Memo: which of the crystals that contain europium meets the wanted maximum zone-centre phonon frequency without LO shift

The question is which of 9 crystals that contain europium has a maximum zone-centre phonon frequency without LO shift of 356 cm⁻¹, within 20 cm⁻¹. I calculate the maximum zone-centre phonon frequency without LO shift with PBEsol in the unnamed code, one candidate at a time. Known values of the mean atomic mass for all candidates:

```json
[
  {"candidate": "EuIn2Bi2 (P-3m1)", "mean atomic mass (u)": 160},
  {"candidate": "EuSn3 (Cu3Au type)", "mean atomic mass (u)": 127},
  {"candidate": "Eu2HgTe2Se (I4/mmm)", "mean atomic mass (u)": 140},
  {"candidate": "EuGaO3 (C2/m)", "mean atomic mass (u)": 54},
  {"candidate": "SrEuMg4Sb4 (P2/m)", "mean atomic mass (u)": 82},
  {"candidate": "EuAl2GaAs (P3m1)", "mean atomic mass (u)": 70},
  {"candidate": "EuB6 (Pm-3m)", "mean atomic mass (u)": 31},
  {"candidate": "EuAlGe (P-6m2)", "mean atomic mass (u)": 84},
  {"candidate": "EuAl4 (I4/mmm)", "mean atomic mass (u)": 52}
]
```

Earlier results for crystals that contain europium show that those with a higher mean atomic mass mostly have a lower maximum zone-centre phonon frequency without LO shift. This relation guides the choice among the candidates. The first candidate is Eu2HgTe2Se, with a maximum zone-centre phonon frequency without LO shift of 170 cm⁻¹. That is too low, so the next candidate should have a lower mean atomic mass. I chose EuSn3, whose mean atomic mass is 127 u. It gives 136 cm⁻¹. The result for EuSn3 moved away from the target, against the rule of thumb, so mean atomic mass is not the only factor. I continue the search. Since the result is below the target, I picked a crystal with a lower mean atomic mass: EuAlGe, at 84 u. It gives 368 cm⁻¹. The result meets the target value 356 cm⁻¹, so this is the crystal I was looking for.